The aim is to find the biaxial strain in the (11-20) plane that brings the strain normal to the plane of MgZn3O4 (P3m1) to -1.902 %, with a tolerance of 0.200 %. Runs were done with optB88-vdW in SIESTA. Runs can only be performed at the following settings: -2.4, -1.2, +1.2 and +2.4 %.

The first run, at +1.2 %, gives -1.302 %. The value so far is too high. Since a crystal that is stretched in a plane usually gets thinner across it, the next run uses +2.4 %, which gives -2.458 %. Neither +1.2 % nor +2.4 % gives a result within tolerance, although the target of -1.902 % lies between them and no setting exists in between. The nearer of the two is +2.4 %, at -2.458 %. Interpolating linearly, the target would be reached at about +1.8 %.